The aim is to find, among 11 crystals that contain vanadium, one with a density of states near the Fermi level of 0.636 states/eV per atom, within 0.050 states/eV per atom. Candidates are calculated one at a time with LDA in CP2K 2026.2. Structures used here come from an earlier relaxation with PBEsol.

Each candidate's mean atomic mass is known beforehand and shown in the table below.

| candidate | mean atomic mass (u) |
|---|---|
| Mg4VN4 (P-43m) | 22.69 |
| V3Ge (Pm-3n) | 56.36 |
| VNi3 (I4/mmm) | 56.76 |
| YVAl6 (I4mm) | 37.72 |
| VMo2Si2N5 (R3m) | 36.90 |
| Ti2VSi3 (Amm2) | 38.49 |
| TiVSi2Ge2 (F222) | 50.04 |
| V3Sn (Pm-3n) | 67.88 |
| RbVCuN2 (P-4m2) | 45.59 |
| VAl3 (I4/mmm) | 32.97 |
| V3Si4As2 (C222) | 46.11 |

Guiding the choice here is a trend from earlier results for crystals that contain vanadium, in which a higher mean atomic mass mostly comes with a higher density of states near the Fermi level. The first candidate is VMo2Si2N5, with a density of states near the Fermi level of 0.449 states/eV per atom. Since the result is too low, RbVCuN2 is chosen for its higher mean atomic mass (45.59 u). It gives 0.495 states/eV per atom. TiVSi2Ge2 follows, as its mean atomic mass of 50.04 u is higher and the last result was too low. The result is 0.345 states/eV per atom. Against the rule of thumb, TiVSi2Ge2 lies further from the target, which shows that mean atomic mass alone does not decide. The search continues. VNi3 follows, as its mean atomic mass of 56.76 u is higher and the last result was too low. The result is 0.659 states/eV per atom. The search is complete, since this crystal's result is within the tolerance.